At what biaxial strain in the (001) plane does ZnS (zinc blende) arrive at a band gap of 3.338 eV, give or take 0.009 eV? The search below answers this with HSE06@PBE calculations in GPAW. Before these calculations, the crystal structures had been relaxed with a different method, PBEsol. Because runs can only be performed at -1, -0.5, 0, +0.5 and +1 %, the question comes down to choosing among these settings.

Starting at 0 %, the calculation returns 3.412 eV.
The result lies above the target. To find out which way to go, a second run is made at -1 %, and it gives 3.423 eV.
The result moved the wrong way, and a run on the other side at +1 % gives 3.318 eV.
Fitting a straight line to the last two points puts the target near +0.62 %. At +0.5 %, the nearest setting available, the result is 3.365 eV.
No available setting delivers the target of 3.338 eV within the tolerance. It lies between the results of the neighbouring settings +0.5 % and +1 %, of which +1 % is closer at 3.318 eV. Drawing a straight line between those two results suggests the target would be met at around +0.79 %.

For reference, all of these runs are collected here in the sequence in which they were made.

```
strain (%)  band gap (eV)
0                   3.412
-1                  3.423
1                   3.318
0.5                 3.365
```